Task: find, among 9 films with (11-20) faces, a crystal whose ionisation energy is 5.0 eV (tolerance 0.1 eV). Method: HSE06, program: VASP 6.6.1, one candidate per run. The crystal structures had been relaxed with r2SCAN beforehand.

For each candidate, the band gap is already available from previous calculations:

```
candidate           crystal structure              film  band gap (eV)
In5Sb3As2(11-20)                  R3m             6.7 Å            0.9
B5Sb2AsP2(11-20)                  R3m             3.4 Å            2.0
ZnHgSe2(11-20)                    R3m            10.4 Å            1.7
Ge(11-20)                    P6_3/mmc  10.0 Å, H-capped            1.7
Al2PN(11-20)                     P3m1             8.7 Å            2.0
PbTe(11-20)                 NiAs type            13.5 Å            1.0
B5SbAs4(11-20)                    R3m             6.9 Å            1.1
Cd2TeS(11-20)                     R3m             4.4 Å            2.9
AlGa4Sb2As3(11-20)                R3m             8.3 Å            1.5
```

Among films with (11-20) faces, a larger band gap has mostly gone with a higher ionisation energy in earlier results. The search uses this as a guide.

The first candidate is Cd2TeS(11-20). Its ionisation energy comes out at 6.2 eV.

Since the value exceeds the target, we move to a smaller band gap and take ZnHgSe2(11-20), whose band gap is 1.7 eV. The result is 6.0 eV.

To lower the result, In5Sb3As2(11-20) is taken next, with a smaller band gap of 0.9 eV. It gives 5.1 eV.

The tolerance is met, and the search ends with this crystal.